**Screening crystals of space group P321 that contain fluorine by lattice parameter c**

Candidates: 9 crystals of space group P321 that contain fluorine. Target lattice parameter c: 4.747 Å, within 0.009 Å. Method: PBE+U in VASP, one candidate at a time.

For every candidate, the mean atomic mass is already known:

| candidate | mean atomic mass (u) |
|---|---|
| VMnTlF6 | 47.1 |
| LiMn2F6 | 25.6 |
| LiMnGaF6 | 27.3 |
| AlNiAgF6 | 34.2 |
| LiMnInF6 | 32.3 |
| GaNiCuF6 | 34.0 |
| CaCrInF6 | 35.7 |
| NaAlNiF6 | 24.7 |
| LiMnAlF6 | 22.5 |

Earlier results cover crystals of space group P321 that contain fluorine. In these, the lattice parameter c is mostly larger where the mean atomic mass is higher. The search uses this as a guide. AlNiAgF6 is calculated first. It gives 4.813 Å. Too high. GaNiCuF6, with a lower mean atomic mass of 34.0 u, comes next. It yields 4.746 Å. This crystal meets the target of 4.747 Å. The search stops.